Using UPET with PET-OMAD-S, we search for the pressure that brings the lattice parameter a of CaCuO2 (P4/mmm) to 3.72 Å within 0.01 Å. Only the settings 0, 5, 10 and 20 GPa are admissible for the calculations.

At 0 GPa, the initial calculation yields 3.82 Å. The value obtained so far is too high. It is known that pressure usually shortens the lattice parameters, so the search moves to 10 GPa and obtains 3.76 Å. The last two results, joined by a straight line, meet the target at roughly 16.7 GPa. At 20 GPa, the nearest setting, the calculation yields 3.72 Å. The result is close enough to the target of 3.72 Å, so no further runs are needed.